Using PBE in ABINIT, I searched for the pressure at which K2TaNbO6 (P4/mmm) has a band gap of 1.695 eV, within 0.008 eV. As for the grid, it covers 0, 5, 10 and 15 GPa and nothing in between, since no other settings could be run.

I began at 0 GPa and got 1.582 eV.

With the first run at the end of the range already too low, the search could only move one way. Running 10 GPa gave 1.693 eV. That is within tolerance of the target, so the search stops here.